Calculations with PBEsol in the unnamed code were run one candidate at a time to find which of 8 crystals of space group I4/mmm that contain oxygen gives a maximum zone-centre phonon frequency without LO shift of 802.4 cm⁻¹ within 20.0 cm⁻¹.

For all candidates, the mean atomic mass was available beforehand, as listed below.

| candidate | mean atomic mass (u) |
|---|---|
| Ba2SiO4 | 52 |
| Ba2Fe2Se2Cl2O | 70 |
| Na2La2Sn3O10 | 49 |
| Ba3In2O5F2 | 63 |
| Ca2In2O5 | 43 |
| Cd4Bi2O | 126 |
| Pb4Bi2O | 180 |
| Cd2SiO4 | 45 |

For crystals of space group I4/mmm that contain oxygen, earlier results indicated that the maximum zone-centre phonon frequency without LO shift was mostly lower where the mean atomic mass was higher. The search made use of this.

A first calculation for Pb4Bi2O returned 140.1 cm⁻¹. The value was below the target. Ba2Fe2Se2Cl2O followed, with a lower mean atomic mass of 70 u, and yielded 275.8 cm⁻¹. Since the value fell short of the target, Ca2In2O5 was chosen for its lower mean atomic mass of 43 u. The result was 910.4 cm⁻¹. By linear estimate, the target corresponded to a mean atomic mass of about 48 u. Na2La2Sn3O10 was the closest remaining match at 49 u and gave 790.6 cm⁻¹. The requirement was met, and no further crystals were examined.